**Matching a wanted minimum direct gap within crystals that contain germanium**

The goal is a crystal with a minimum direct gap of 5.5 eV. A deviation of up to 0.2 eV is accepted. There are 11 crystals that contain germanium to choose from. We calculate them one by one with SCAN in GPAW. The crystal structures had been relaxed with PBE before these calculations. The known mean atomic mass of the candidates is as follows.

| candidate | mean atomic mass (u) |
|---|---|
| GeO2 (I4_1/amd) | 34.88 |
| Si3Ge (P3m1) | 39.22 |
| Si7Ge5 (P3m1) | 46.65 |
| GeO2 (Fd-3m) | 34.88 |
| SiGeO4 (F-43m) | 27.45 |
| GeC2O6 (C2) | 21.41 |
| Si2GeO6 (C2) | 24.98 |
| K4Na4SiGe3As8 (C2) | 54.69 |
| ZrTiGe2O6 (Fm-3m) | 38.03 |
| Zr3GeO8 (Amm2) | 39.52 |
| TiGe2O6 (C222) | 32.12 |

For crystals that contain germanium, a higher mean atomic mass mostly goes with a smaller minimum direct gap. The search uses this trend to pick candidates.

For SiGeO4, the first candidate, the minimum direct gap is 4.8 eV. Since the result is too low, Si2GeO6 comes next. Its mean atomic mass of 24.98 u is lower. The calculation gives 5.4 eV. This is the crystal that was looked for. The search took two runs.